This section finds the share of Pb replaced by Hf that gives Si3Pb3N8 (C2) a mean nearest-neighbour distance of 1.8093 Å. The tolerance is 0.0010 Å. PET-MAD-S 1.6 calculations in UPET are used. Only the settings 0, 33.3, 66.7 and 100 % can be used.

At 100 %, the first run gives 1.7948 Å. The first run used a setting at one end of the range. Its result was too low. Only settings on one side remain, so the next run uses 66.7 %. It gives 1.8006 Å.

The last step went the right way but not far enough. The next run is at 33.3 %. It gives 1.8099 Å. This lies within the tolerance. The search stops here, after three runs. For exactly 1.8093 Å, interpolation between runs gives a setting of about 35.5 %.